## Finding the biaxial strain in the (0001) plane that gives Si3Sn (R3m) a chosen density

In this example we search for a value of the biaxial strain in the (0001) plane. At that value, the density of Si3Sn (R3m) should be 3.537 g/cm³, give or take 0.008 g/cm³. We use PBEsol in the unnamed plane-wave code for every run. Only the following settings can be chosen for a run: -1.5, -0.75, 0, +0.75 and +1.5 %.

Our starting point is 0 %. There the calculation gives 3.614 g/cm³. The current value is too high. Here the physics helps, since stretching a crystal usually lowers its density. The next setting is therefore +1.5 %. It gives 3.532 g/cm³. This value lies within the tolerance. The search ends after two runs. Interpolating between our results gives a more precise estimate. The value 3.537 g/cm³ would be reached at roughly +1.409 %.